Among 10 crystals of the CsCl type, I searched for one whose maximum zone-centre phonon frequency without LO shift equals 275 cm⁻¹ to within 7 cm⁻¹, using PBEsol calculations in Quantum ESPRESSO, one candidate at a time. For reference, the candidates and their bulk modulus, known from earlier calculations, are:

<table>
<tr><th>candidate</th><th>bulk modulus (GPa)</th></tr>
<tr><td>SrCd</td><td>28.5</td></tr>
<tr><td>ZrOs</td><td>225.8</td></tr>
<tr><td>AlFe</td><td>191.1</td></tr>
<tr><td>YCd</td><td>65.6</td></tr>
<tr><td>YZn</td><td>67.1</td></tr>
<tr><td>TiRe</td><td>247.7</td></tr>
<tr><td>VFe</td><td>229.2</td></tr>
<tr><td>ScZn</td><td>85.4</td></tr>
<tr><td>YHg</td><td>74.1</td></tr>
<tr><td>TlCl</td><td>31.5</td></tr>
</table>

Earlier results for crystals of the CsCl type show that those with a higher bulk modulus mostly have a higher maximum zone-centre phonon frequency without LO shift. I used this to guide the choice of the next candidate. The maximum zone-centre phonon frequency without LO shift of YHg, the first candidate, is 102 cm⁻¹. The value is below the target. Moving to a higher bulk modulus, I calculated TiRe, whose bulk modulus is 247.7 GPa, and found 279 cm⁻¹. This crystal is therefore the one I was looking for.